Using PBE in VASP 6.6.1, I searched for the share of S replaced by Te that gives Zr2Hf2Se3S5 (single layer) a lattice parameter a of 7.582 Å, within 0.020 Å. The available settings are 0, 20, 60, 80 and 100 %, and I have no runs between them.

The first run, at 20 %, gives 7.486 Å.

As the value is too low and one run leaves the direction open, my second run is at 80 %, with 7.672 Å.

A straight line through the last two runs reaches the target at about 51 %. The nearest available setting is 60 %, which gives 7.587 Å.

This result is within the tolerance, which ends the search after three runs.